Using PBEsol in GPAW, I search for the biaxial strain in its plane that gives NbS2 (single layer) a work function of 6.202 eV, with a tolerance of 0.007 eV. Runs are possible at 0, +1.5, +3 and +6 %, and at no settings outside this list.

At 0 %, the first calculation yields 6.121 eV. Run one was made at the extreme setting and fell short of the target. With the remaining settings all on one side, +3 % came next. Its result was 6.201 eV. That is within the tolerance, so the search stops here.